Al2NiCu5 (R-3m): adjusting the biaxial strain in the (11-20) plane to obtain a set mean nearest-neighbour distance

Using MACE-MPA-0 in MACE 0.3.16, we searched for the biaxial strain in the (11-20) plane at which the mean nearest-neighbour distance of Al2NiCu5 (R-3m) came to 2.5007 Å, within 0.0040 Å. We were able to run the calculations at -3, -2, -1 and 0 % and at no other settings.

I started at −1 %, which gave 2.4754 Å.

At this point the value was too low. From physics, stretching a crystal usually moves its atoms apart. Following this, 0 % was run next and gave 2.4996 Å. As this was close enough to 2.5007 Å, the search was finished.